The aim was to find the pressure at which the minimum direct gap of InP (zinc blende) reached 1.04 eV within 0.03 eV. This was determined from PBEsol+D3(BJ) calculations in SIESTA. The grid of settings comprised 0, 2, 4 and 8 GPa only.

The initial setting was 0 GPa, giving 0.75 eV. Since the result from the extreme setting used first was too low, all remaining candidates lay on one side of it. The run with 4 GPa followed and yielded 1.05 eV. The value was within the tolerance, and the search was complete after two runs. The setting at which exactly 1.04 eV would be reached, interpolated between the runs, was about 3.87 GPa.